Finding the biaxial strain in the (0001) plane at which TiSe (NiAs type) reaches a given density of states near the Fermi level

The task is to determine the biaxial strain in the (0001) plane that brings the density of states near the Fermi level of TiSe (NiAs type) to 0.55 states/eV per atom, allowing a deviation of 0.01 states/eV per atom. Each run is a rev-vdW-DF2 calculation in VASP. Consider only -2.4, -1.2, 0, +1.2 and +2.4 %, since runs at any other setting are not possible here.

A first calculation at 0 % gives 0.62 states/eV per atom. The first value lies above the target. A second run at -2.4 % is needed to find the direction, and it yields 0.50 states/eV per atom. A straight line through the last two runs reaches the target at about -1.4 %. The nearest available setting is -1.2 %, which gives 0.56 states/eV per atom. The tolerance is satisfied, and the search is complete.